**Determination of the strain along [001] under uniaxial stress at which Ba2HfTaO6 (P4/mmm) attains a target mean nearest-neighbour distance**

To locate the strain along [001] under uniaxial stress giving a mean nearest-neighbour distance of 2.2379 Å (within 0.0010 Å) for Ba2HfTaO6 (P4/mmm), a series of PBE calculations was run in VASP. The grid of settings comprised -3.6, -2.4, -1.2 and 0 % only.

The initial setting was -2.4 %, giving 2.2223 Å. The run so far had given a value that was too low. The next setting, -1.2 %, was taken on the side indicated because stretching a crystal usually moves its atoms apart. It yielded 2.2317 Å. The straight line through the previous two runs crossed the target at about -0.4 %. At 0 %, the setting nearest to this, the value was 2.2386 Å. This was within the tolerance, and the search ended.